# Finding the biaxial strain in the (001) plane for a target volume per atom in GaCuSe2 (I-42d)

At which biaxial strain in the (001) plane does the volume per atom of GaCuSe2 (I-42d) come to 23.03 Å³, within 0.02 Å³? This is answered with calculations in MACE 0.3.16, using MACE-MPA-0. We can run calculations at the following settings only: 0, +1, +2 and +3 %.

We begin with a run at 0 %. This gives 22.70 Å³. At this point the value is too low. The relevant fact is that stretching a crystal usually gives it more volume. This points to +1 % as the next setting. The run gives 22.87 Å³. The last two runs define a straight line. That line meets the target at about +1.9 %. The next run is at the nearest available setting, +2 %, and gives 23.02 Å³. This is within the tolerance of the target. The search stops here.